The aim is to find the strain along [0001] under uniaxial stress at which ZnCdSeS (P3m1) has a minimum direct gap of 0.67 eV, within 0.01 eV. The runs use PBEsol in GPAW 26.7.0. The possible settings are -2.4, -1.6, -0.8 and 0 %. Values between them were not calculated.

The first run, at -2.4 %, gives 0.70 eV. A result that is too high at an extreme setting leaves settings on one side only. The search therefore continued with -1.6 %. This run gave 0.67 eV. The result lies within the tolerance. No further runs were needed.